Calculations with PBEsol in Quantum ESPRESSO 7.5 are used to find which of 12 crystals that contain sodium has a formation energy of -1.381 eV/atom to within 0.100 eV/atom, treating one candidate at a time.

Earlier calculations provide the volume per atom for every candidate. These values are given in the following table.

```
candidate      structure  volume per atom (Å³)
Na3CrBr6           P-31c                 28.33
Na2TaMn3O8          R-3m                 11.84
Cs3NaF4            Pm-3m                 24.15
NaClO4          P4_2/nmc                 14.32
BaNaZrBiO6         F-43m                 14.38
NaTaO3              Pnma                 11.78
NaLaTi2O6          Fm-3m                 11.50
NaScSn      half-Heusler                 24.93
Na2LiSbO4          P-6m2                 13.05
Na3YIn2S6           C2/m                 21.25
Na6S5O              P31m                 20.84
NaSnP             P6_3mc                 25.12
```

Among crystals that contain sodium, earlier results indicate that a larger volume per atom mostly goes with a higher formation energy. The search uses this as a guide.

The search starts with NaTaO3, for which the calculation gives -2.726 eV/atom. Since the value falls short of the target, the next candidate should have a larger volume per atom. The calculation for Na6S5O, whose volume per atom is 20.84 Å³, gives -0.898 eV/atom. To bring the result down, a candidate with a smaller volume per atom is needed. The next calculation is for NaClO4, with a volume per atom of 14.32 Å³, and gives -0.638 eV/atom. Contrary to the rule of thumb, the calculation for NaClO4 moved the result away from the target. The volume per atom is thus not all that matters, and further candidates are examined. To bring the result down, a candidate with a smaller volume per atom is needed. The next calculation is for Na2TaMn3O8, with a volume per atom of 11.84 Å³, and gives -1.939 eV/atom. On a linear estimate from the last two results, the target corresponds to a volume per atom of about 12.90 Å³. The nearest remaining candidate is Na2LiSbO4, with 13.05 Å³. It gives -1.320 eV/atom. The result matches the target of -1.381 eV/atom within the tolerance, so this crystal is the one sought, found after five runs.